We look among 9 point defects in crystals that contain aluminium for a defect formation energy of 4.69 eV, within 0.30 eV. The defect formation energy is computed for a single candidate at a time, using PBEsol in Quantum ESPRESSO.

Past calculations have worked out the outward shift of the neighbours for each of these crystals. The table below collects them.

| candidate | crystal structure | defect | mean outward shift of neighbours (Å) |
|---|---|---|---|
| GaAlP2 | R3m | Ga vacancy, +4.5% biaxial strain in the (0001) plane, cell of 27 atoms | 0.1 |
| Al4CuRu | R-3m | Ru vacancy, cell of 23 atoms | 0.0 |
| TiNb2Al9 | C2/m | Al vacancy (site 2 of 5), cell of 35 atoms | −0.1 |
| Al2AsP | R3m | As vacancy, +4.5% biaxial strain in the (0001) plane, cell of 27 atoms | −0.2 |
| AlBN2 | P3m1 | B-on-Al antisite, cell of 36 atoms | −0.2 |
| AlGa2N3 | Imm2 | Al vacancy, cell of 29 atoms | 0.2 |
| Al5BN6 | R3 | Al vacancy (site 2 of 3), cell of 47 atoms | 0.2 |
| Zr4Al2CN | P-3m1 | Al vacancy, cell of 31 atoms | 0.0 |
| AlGa2InO6 | Cm | O vacancy (next to 1 Ga and 2 In), cell of 29 atoms | −0.2 |

A rule of thumb guides the next pick. In earlier results for point defects in crystals that contain aluminium, those with a larger outward shift of the neighbours mostly have a higher defect formation energy.

The first candidate is the Ru vacancy in Al4CuRu. Its defect formation energy comes out at 1.50 eV. The result is below the target. We turn to a crystal with a larger outward shift of the neighbours: the Al vacancy in AlGa2N3, at 0.2 Å. Its result is 9.33 eV. Fitting a straight line to the last two results gives an outward shift of the neighbours of about 0.1 Å. So the Ga vacancy in GaAlP2 is next, at 0.1 Å. Its result is 4.61 eV. So the search has found its crystal. It took three runs.